### Which thickness of a film with (100) faces gives GaAlN2 (Pmn2_1) the mean nearest-neighbour distance we want?

In this exercise, we look for the thickness of a film with (100) faces at which GaAlN2 (Pmn2_1) has a mean nearest-neighbour distance of 1.8723 Å, to within 0.0010 Å. The calculations use PET-OMat-S in UPET. The settings you can choose from are 4.8, 6.3, 7.9 and 9.5 Å, and nothing in between can be run.

At 7.9 Å, the first calculation gives 1.8684 Å. This value is below the target. With only one point, the direction is not yet clear, so we try 4.8 Å next and get 1.8496 Å. This step took us further from the target, so we go to the other side, to 9.5 Å, and get 1.8719 Å. The result is within the tolerance, and the search is finished after three runs.